The goal is to find the biaxial strain in the (100) plane that brings the volume per atom of Si9GeC4 (Cm) to 14.310 Å³, with a tolerance of 0.020 Å³. Each run is an r2SCAN calculation in the unnamed plane-wave code. The available runs cover 0, +0.5, +1 and +1.5 %, and no other settings.

Our first run is at 0 %. The result is 14.195 Å³.

At this point the result is too low, and stretching a crystal usually gives it more volume. The search therefore continues with +1 %, which yields 14.416 Å³.

A linear estimate based on the last two runs points to about +0.52 %. We take the nearest available setting, +0.5 %, which gives 14.303 Å³.

We are within the tolerance now, so the search stops here after three runs.